This entry looks for the biaxial strain in the (010) plane at which Ba2LaNbO6 (C2/m) has a volume per atom of 15.562 Å³, within 0.030 Å³. The runs use PBEsol in VASP. Calculations can be run at -1.5, -0.75, 0, +0.75 and +1.5 % and at no other settings.

The search starts at 0 %. The result there is 15.799 Å³. So far the result is too high. Since stretching a crystal usually gives it more volume, the search moves to -0.75 %. The value there is 15.670 Å³. The last two points, joined by a straight line, meet the target at about -1.38 %. The closest setting on offer is -1.5 %. There the value is 15.541 Å³. That is within the allowed distance from 15.562 Å³. The search is complete.